Candidates among crystals that contain tin for a set elastic constant C33

We want a crystal among 12 crystals that contain tin whose elastic constant C33 is 286 GPa to within 10 GPa. Each candidate is calculated separately with MACE-MPA-0 in MACE 0.3.16.

The mean nearest-neighbour distance of every candidate is known from earlier calculations and listed below.

| candidate | structure | mean nearest-neighbour distance (Å) |
|---|---|---|
| CdSnO3 | R3m | 2.172 |
| ZrHfSnPb3O9 | P3m1 | 2.139 |
| Si5Ge3Sn2 | R3m | 2.452 |
| Ni6Sn2B | P-62m | 2.281 |
| FeRe2SnC | P4/mmm | 2.153 |
| Hf3Sn3P5N3 | P-6 | 2.224 |
| InAg6Sn | P-6m2 | 2.978 |
| CuAu5Sn6 | P-3m1 | 2.801 |
| Ge5SnN8 | R-3m | 1.968 |
| SnO2 | rutile | 2.086 |
| Si5Ge5Sn2 | P3m1 | 2.454 |
| Ni3Cu3Sn2 | R-3m | 2.590 |

In earlier results on crystals that contain tin, the elastic constant C33 was mostly lower for those with a larger mean nearest-neighbour distance. This trend guides the choice. The search starts with Si5Ge5Sn2, which yields 133 GPa. The last result is below the target, so Ge5SnN8 follows, whose mean nearest-neighbour distance of 1.968 Å is smaller. It yields 388 GPa. A straight line through the two latest results reaches the target at a mean nearest-neighbour distance near 2.162 Å. FeRe2SnC has the closest mean nearest-neighbour distance of the remaining crystals, 2.153 Å, and yields 388 GPa. The result lies above the target. A crystal with a larger mean nearest-neighbour distance comes next, Si5Ge3Sn2 (2.452 Å), and gives 134 GPa. A linear estimate from the last two results places the target near a mean nearest-neighbour distance of 2.273 Å. The closest candidate left is Ni6Sn2B, at 2.281 Å, which yields 167 GPa. Since the value falls short of the target, we pick CdSnO3, with a smaller mean nearest-neighbour distance of 2.172 Å. Its result is 203 GPa. The search ends without a match. Based on the results so far and the rule guiding the search, the wanted crystal should have a mean nearest-neighbour distance between 2.153 Å and 2.172 Å, but none of the untried candidates falls in that range. The closest result was that of CdSnO3, at 203 GPa.